The aim of this series of runs is to find the biaxial strain in the (001) plane at which the density of SiGeO4 (P2_1/c) reaches 5.072 g/cm³, within 0.010 g/cm³. Each run is a rigid-ion Morse calculation in LAMMPS. The settings available for runs are 0, +0.75, +1.5 and +2.25 %, and each run uses exactly one of them.

The search begins at 0 %, where the result is 5.136 g/cm³. The value so far was too high, and since stretching a crystal usually lowers its density, the search moved to +0.75 %, which gave 5.089 g/cm³.

The previous step was in the right direction but too small. A run further on, at +1.5 %, returns 5.040 g/cm³. Although the target of 5.072 g/cm³ lies between the results of +0.75 % and +1.5 %, which are neighbours among the available settings, neither result is within the tolerance, so no setting was found. Of the two, +0.75 % is closer, at 5.089 g/cm³, and a straight line through both results reaches the target near +1.01 %.